From a set of 17 films that contain gallium, a crystal with a minimum direct gap of 0.95 eV (tolerance 0.10 eV) is sought. The calculations are carried out with r2SCAN in VASP, for one candidate at a time. For each candidate, the mean nearest-neighbour distance is available from earlier work and appears in the table below.

```
candidate        crystal structure    film  mean nearest-neighbour distance (Å)
Ga2PN(11-20)                   R3m   3.5 Å                                1.961
Al2GaSb2As(010)               Imm2  12.7 Å                                2.531
GaInP2(11-20)                 P3m1   6.0 Å                                2.381
Ga2O3(0001)                   R-3c   9.0 Å                                1.878
Al2GaInN4(010)                  Cm   4.8 Å                                1.871
Al2GaAs3(11-20)               P3m1  10.1 Å                                2.437
Al2GaSb3(11-20)               P3m1   6.5 Å                                2.659
GaInAsN(11-20)                P3m1   3.8 Å                                2.031
Ga2InP3(110)                Cmc2_1   7.7 Å                                2.357
Ga2AsN(100)                 Pmn2_1   3.6 Å                                1.993
AlGa2Sb2As(100)               Imm2   4.3 Å                                2.512
GaP(11-20)                wurtzite   5.7 Å                                2.324
Ga2SbAs(11-20)                P3m1   4.2 Å                                2.448
GaIn2Sb2As(010)               Imm2   6.6 Å                                2.672
Ga5As4P(100)                  Imm2   4.0 Å                                2.354
ScGaO3(001)                   Pnma  10.0 Å                                1.975
Ga3Sb2P(100)                  Imm2   8.3 Å                                2.444
```

The search is guided by earlier results for films that contain gallium: in these, a larger mean nearest-neighbour distance is mostly accompanied by a smaller minimum direct gap. Calculated first, GaP(11-20) gives a minimum direct gap of 1.73 eV. That is too high, so the next candidate has a larger mean nearest-neighbour distance: Al2GaSb2As(010), at 2.531 Å. It gives 1.01 eV. At 1.01 eV, the result for Al2GaSb2As(010) meets the target, and the search concludes after two runs.